# A target band gap sought within crystals of space group Cm

Which of 16 crystals of space group Cm has a band gap of 2.049 eV, to within 0.200 eV? Candidates are calculated one after another with HSE06 in VASP. The crystal structures had been relaxed with PBEsol before these calculations were performed.

The following table lists the candidates together with their mean atomic mass, which is already known.

| candidate | mean atomic mass (u) |
|---|---|
| Ge3Sn2Te2Se2S | 90.1 |
| AlGaIn4P6 | 61.8 |
| MnCdSe2 | 81.3 |
| NaLiSi4N6 | 18.9 |
| ZnCd3Se3S | 83.9 |
| Y3ScSi6N8O6 | 28.7 |
| CuAgGeS3 | 56.7 |
| Sc2FeBiO6 | 45.1 |
| Hg4Te2SeS | 146.1 |
| Al3Ga3As4P2 | 54.3 |
| Sc2SiGeO7 | 27.5 |
| AlIn3O6 | 46.7 |
| Cd3HgTe3S | 119.1 |
| In3Ag3TeSe5 | 99.2 |
| Cd3Hg3Te3Se2S | 126.0 |
| Bi4Te3S3 | 131.5 |

Earlier results for crystals of space group Cm show that those with a higher mean atomic mass mostly have a smaller band gap. This trend guides the choice of the next candidate. For the first candidate, In3Ag3TeSe5, the calculation yields 0.000 eV. This lies below the target. With its lower mean atomic mass of 56.7 u, CuAgGeS3 is calculated next and gives 0.656 eV. Too low. The search turns to Sc2SiGeO7, whose mean atomic mass of 27.5 u is lower, and finds 6.537 eV. The straight line defined by the last two results meets the target at a mean atomic mass of approximately 49.8 u. The next calculation is therefore for AlIn3O6, whose mean atomic mass of 46.7 u is the closest available, and it gives 3.286 eV. A linear estimate from the two most recent results places the target near a mean atomic mass of 54.0 u. The closest remaining candidate is Al3Ga3As4P2 (54.3 u), which yields 2.008 eV. This is close enough to the target of 2.049 eV, and the search concludes with this crystal after five runs.